# Control of change in volume per atom in Al4CuPt (Cmmm) by pressure

Problem: determine the pressure that gives Al4CuPt (Cmmm) a change in volume per atom of -7.8 % ± 0.3 %. Method: PET-MAD-S 1.6, as run in UPET. The admissible settings are 3, 6, 9 and 12 GPa, and no values between them are computed.

A first calculation at 9 GPa gives -6.3 %. The result exceeds the target, but from one run alone the direction of change is unknown. A second run at 12 GPa gives -8.0 %. With -8.0 % at 12 GPa, the target of -7.8 % is met. In all, two runs were made. By interpolation between the runs, the exact target of -7.8 % would lie at about 11.65 GPa.